**Ga (Cmce): setting the surface energy by thickness of a film with (010) faces**

For Ga (Cmce), the question is which thickness of a film with (010) faces gives a surface energy of 0.854 J/m², to within 0.020 J/m². It is answered with LDA calculations in SIESTA. Only the following settings can be calculated: 3.8, 7.6, 11.5 and 15.3 Å.

Starting at 15.3 Å gives 1.190 J/m². The first run used a setting at one end of the available range, and its value was too high. Only settings on one side therefore remain, and the next is 7.6 Å, which gives 1.057 J/m². The last step helped but did not reach the target. The next run, at 3.8 Å, gives 0.861 J/m². That is close enough to 0.854 J/m², and the search finishes here.